### The density of Al7As2P3N2 (Cm) as a function of pressure

Using LDA in CP2K, I searched for the pressure that brings the density of Al7As2P3N2 (Cm) to 3.20 g/cm³, within 0.01 g/cm³. The settings are limited to 0, 1.5, 3 and 6 GPa, so any run has to use one of them.

At 1.5 GPa, the first run gave 3.25 g/cm³.

The value so far is too high. Since pressure raises the density, I moved to 0 GPa, which gave 3.20 g/cm³.

Since this lies within the tolerance, no further runs were needed. The search took two runs in total.